Among 15 crystals of space group Immm, a crystal with a transverse speed of sound within 0.1 km/s of 4.0 km/s is sought. Each candidate is calculated in turn with PBEsol, using the unnamed plane-wave code.

The following table gives each candidate with its volume per atom, taken from earlier calculations.

```
candidate    volume per atom (Å³)
Pb3Se2S                      27.5
Hf2AlSi2                     16.4
VCo2                         10.9
InAs                         22.6
Lu2WMoO8                     12.5
Rh2Ru                        13.4
Zr2AlSi2                     16.9
NiRh2                        12.5
TiIr2WO8                     10.7
Mg2VO3                        9.3
WSi3O8                        8.7
Li4AgBr2Cl3                  18.7
Ta2VC3                       10.3
SrY2CoO5                     12.8
Li9BiSb2                     17.5
```

Among crystals of space group Immm, a larger volume per atom has mostly gone with a lower transverse speed of sound in earlier results, and the search uses this as a guide. The search begins with Pb3Se2S. Its transverse speed of sound is 1.9 km/s. The value is too low, so we turn to Zr2AlSi2, whose volume per atom is smaller at 16.9 Å³. Its result is 4.0 km/s. At 4.0 km/s, the result for Zr2AlSi2 satisfies the target of 4.0 km/s. In total, two runs were made.